Electron mean free path at 300 K of NbN (NiAs type) as a function of biaxial strain in the (0001) plane

For NbN (NiAs type), the biaxial strain in the (0001) plane is varied until the electron mean free path at 300 K is within 0.2 nm of 17.8 nm. The runs use r2SCAN in the unnamed plane-wave code. Only the following settings can be computed: -2.4, -1.2, 0, +1.2 and +2.4 %.

The search begins at 0 %, which gives 15.4 nm.

Too low so far. To find out which way to go, a second run is made at +2.4 %, with the result 12.9 nm.

From a straight line through the two latest points, the target lies at about −2.3 %. At −2.4 %, the nearest setting, the result is 17.9 nm.

This meets the target within the tolerance. The search ends after three runs.